The question is at what pressure the volume per atom of AlGa2P3 (I-4m2) reaches 19.134 Å³, to within 0.080 Å³. It is answered by calculations with PBE in VASP 6.6.1. Only 0, 2, 4 and 8 GPa are on offer as run settings.

At 0 GPa the calculation returns 20.856 Å³. 4 GPa was chosen next because pressure lowers the volume per atom and the last value was too high. It comes out at 19.920 Å³. The last two runs, joined by a straight line, point to roughly 7.4 GPa. Running at 8 GPa, the nearest available, gives 19.165 Å³. That is near enough to 19.134 Å³. Search finished after three runs.